## Tuning the strain normal to the plane of GaCuO2 (Cmc2_1) through the biaxial strain in the (001) plane

The question was what biaxial strain in the (001) plane brings the strain normal to the plane of GaCuO2 (Cmc2_1) to 0.9 %, give or take 0.2 %. I searched for the answer with rev-vdW-DF2 in VASP. The settings available to me are -1.5, -0.75, +0.75 and +1.5 %, and nothing in between.

Starting at +0.75 %, I got a value of -1.3 %. The value so far was too low. Since a crystal that is stretched in a plane usually gets thinner across it, I knew which side to go to, and the next run at -1.5 % gave 2.2 %. Following a straight line through the last two results, I expected the target near -0.66 %. So I tried -0.75 %, the nearest setting, and got 1.0 %. That falls within the tolerance, so I did not need further runs. It took three runs in all.